Which of 10 crystals of two elements has a minimum direct gap of 6.1 eV, within 0.3 eV? The minimum direct gap is calculated for one candidate at a time. The calculations use r2SCAN+D3(BJ) in VASP. The crystal structures were relaxed beforehand with PBE+D3(BJ).

The table below shows the known mean atomic mass of each candidate.

| candidate | mean atomic mass (u) |
|---|---|
| HgS (P3_221) | 116.33 |
| InTe (C2/m) | 121.21 |
| InS (C2/m) | 73.44 |
| InTe (R3m) | 121.21 |
| PbO (Pmn2_1) | 111.60 |
| BeCl2 (Ibam) | 26.64 |
| BeBr2 (Ibam) | 56.27 |
| BeF2 (Ibam) | 15.67 |
| Sb2S3 (Pnma) | 67.94 |
| BeI2 (Ibam) | 87.60 |

Earlier results for crystals of two elements show a trend. Those with a higher mean atomic mass mostly have a smaller minimum direct gap. This guides the choice.

Sb2S3 is calculated first. The result is 1.3 eV. The value is too low. The next crystal, BeF2, has a lower mean atomic mass: 15.67 u. It gives 9.3 eV. A straight line through the last two results puts the target at a mean atomic mass of about 36.58 u. Among the crystals left, BeCl2 comes nearest, at 26.64 u. It gives 7.4 eV. The value is too high. The next crystal, BeBr2, has a higher mean atomic mass: 56.27 u. It gives 6.1 eV. The search ends here. This crystal is the one sought.